Which of 15 crystals of two elements has a minimum direct gap of 2.171 eV, to within 0.200 eV? We calculate the minimum direct gap with PBE0 in VASP, one candidate at a time. We take the structures as relaxed with PBE+D3(BJ), a separate method from the one behind the tabulated values. For each candidate the mean atomic mass is known in advance, as shown in the following table.

```
candidate         mean atomic mass (u)
ZnCl2 (P4_2/nmc)                    45
Bi2S3 (R-3m)                       103
MgF2 (rutile)                       21
TiCl4 (P2/c)                        38
CuI (P4/nmm)                        95
ZnO (P6_3/mmc)                      41
In2S3 (P-3m1)                       65
ZnO (P4_2/mnm)                      41
Ga2S3 (P-3m1)                       47
InSe (P6_3/mmc)                     97
Sb2S3 (P-3m1)                       68
V2O5 (Pmmn)                         26
V2O5 (C2/m)                         26
Sb2S3 (Pnma)                        68
InS (P6_3/mmc)                      73
```

Earlier results for crystals of two elements show that those with a higher mean atomic mass mostly have a smaller minimum direct gap. This guides the choice of the next candidate.

We calculate In2S3 first and obtain 2.621 eV.

The value exceeds the target, so we turn to a crystal with a higher mean atomic mass. For InS, at 73 u, the result is 2.341 eV.

The search is therefore over: this crystal meets the requirement.